**Crystals of four elements: looking for a suitable Young's modulus**

Among 11 crystals of four elements, the aim was to find one whose Young's modulus is 75.08 GPa, give or take 8.00 GPa. Each candidate was calculated in turn with PET-OMAD-S, using UPET 0.3.1.

The table below gives the volume per atom for each candidate, taken from earlier calculations.

| candidate | volume per atom (Å³) |
|---|---|
| CaMgCdSb2 (P3m1) | 27.7 |
| GaInSbP3 (P3m1) | 24.4 |
| Sc2AlGaN4 (P2/m) | 10.0 |
| Li2Mg3As2Te (P4/mmm) | 20.0 |
| W2MoS6O3 (Cmmm) | 22.5 |
| Y3ScPt4Sb4 (P-43m) | 22.7 |
| TaWMoAs3 (P3m1) | 16.2 |
| CaMg2BiN (P4/mmm) | 18.9 |
| Mg4Ni3AgSb4 (P-43m) | 19.1 |
| AlIn2SbAs2 (Imm2) | 28.4 |
| Ga3InSbAs3 (Cm) | 25.5 |

Within crystals of four elements, earlier results point to a lower Young's modulus for those with a larger volume per atom in most cases, so I used that as a guide. W2MoS6O3 was calculated first and gave a Young's modulus of 154.17 GPa. Being above the target, this pointed towards a larger volume per atom, so I took CaMgCdSb2 next, with a volume per atom of 27.7 Å³, and got 60.24 GPa. A linear estimate based on the last two runs points to a volume per atom of about 26.9 Å³, so I took Ga3InSbAs3, whose volume per atom of 25.5 Å³ is the nearest remaining. It gave 76.46 GPa. This crystal fits the target, so no further candidates needed checking.